The search covered 12 crystals that contain sulfur, and the aim was a band gap of 2.91 eV, within 0.09 eV. The band gap was obtained for each candidate in turn with TASK in GPAW 26.7.0. Relaxation of the crystal structures had been carried out earlier, with r2SCAN+D3(BJ).

The values of the mean atomic mass, known in advance for each candidate, are collected below.

```
candidate  structure  mean atomic mass (u)
ZrHf2S6        P-31m                  71.2
SiGeS4        I4_1/a                  38.2
PtSn3S8        P-3m1                  67.3
ZrSeS         P6_3mc                  67.4
H2C7S6           P-1                  18.6
GeSnSe3S        P3m1                  76.7
ZrS2       CdI2 type                  51.8
MoSeS          P-3m1                  69.0
WSeS            P3m1                  98.3
BeS            P-3m1                  20.5
GaS              R3m                  50.9
P2S3          P2_1/c                  31.6
```

For crystals that contain sulfur, earlier work had found that the band gap tended to be smaller when the mean atomic mass was higher. This served as a guide in choosing candidates. For MoSeS, the first candidate, the band gap was 0.61 eV. Too low a value led to BeS, whose mean atomic mass of 20.5 u was lower. The calculation gave 4.85 eV. A straight line through the two most recent results met the target at a mean atomic mass of about 42.7 u. Since SiGeS4 came nearest with 38.2 u, it was taken next and gave 1.95 eV. A straight line through the last two results put the target at a mean atomic mass of about 32.3 u. Of the candidates left, P2S3 came nearest, at 31.6 u, and it gave 2.85 eV. It was thus the crystal that had been looked for, with a result matching the target of 2.91 eV.